Using VASP 6.6.1 with PBE, we determined which biaxial strain in the (0001) plane brings the maximum zone-centre phonon frequency without LO shift of LiI (wurtzite) to 299 cm⁻¹, allowing a deviation of 1 cm⁻¹. Runs are available at -1.2, 0, +1.2 and +2.4 % and at no other settings.

Starting at 0 %, we obtain 296 cm⁻¹. Since the first value is below the target and its dependence on the setting is not yet known, a second run at +2.4 % was made. The result is 281 cm⁻¹. The previous step increased the deviation from the target. The next setting, -1.2 %, lies on the opposite side and gives 299 cm⁻¹. This meets the target within the tolerance, and the search is therefore complete.